### Finding the pressure that gives Ge (diamond) a chosen lattice parameter a

Our task concerns Ge (diamond). We look for the pressure at which its lattice parameter a is 5.6288 Å, within 0.0090 Å. The calculations use PET-MAD-S 1.6 and run in UPET. Keep in mind that only a few settings are available. They are 0, 2, 4 and 8 GPa.

At 0 GPa, the first calculation yields 5.6883 Å. The current value is too high. Here the physics helps, since pressure usually shortens the lattice parameters. The next setting is therefore 4 GPa. It gives 5.5811 Å. Let us use a straight line through the last two results. It suggests about 2.2 GPa. The closest setting we can run is 2 GPa. The result there is 5.6302 Å. That is what we wanted. The target of 5.6288 Å is reached within the tolerance, and the search ends after three runs.